Calculations with HSE06@PBE in GPAW 26.7.0 are used to determine the number of layers at which the band gap of GeS (Pnma) equals 2.448 eV, within 0.030 eV. The crystal structures had been relaxed beforehand with rev-vdW-DF2. Runs can be performed at 1, 2, 3 and 4 layers, and at no other setting.

The first run, at 2 layers, gives 2.052 eV.

Being too low, and with the direction not yet known from one run, the result calls for a second run at 1 layer. This gives 2.460 eV. This is within the tolerance, and the search was stopped after two runs.